We want a crystal among 9 crystals of space group R3m whose volume per atom is 33.070 Å³ to within 0.500 Å³. Each candidate is calculated separately with PET-MAD-S 1.6 in UPET 0.3.1.

The mean atomic mass of each candidate is already known:

| candidate | mean atomic mass (u) |
|---|---|
| Si7Pb3 | 81.82 |
| InAlSb2 | 96.33 |
| B2SbP | 43.59 |
| BaSrHf2Pt4Bi4 | 183.18 |
| Si6Ge7Sn | 56.83 |
| AlCuSeS | 50.39 |
| CdCu4S5 | 52.69 |
| Hg5Te3Se2 | 154.37 |
| Mg4CdSe2S3 | 46.38 |

Earlier calculations on crystals of space group R3m show mean atomic masses and volumes per atom rising mostly together: a higher mean atomic mass tends to come with a larger volume per atom. The search relies on this. We begin with AlCuSeS. Its volume per atom comes out as 20.070 Å³. To raise the value, the next choice has a higher mean atomic mass: Hg5Te3Se2, with 154.37 u, giving 33.232 Å³. This crystal is the one that was looked for, so the search ends after two runs.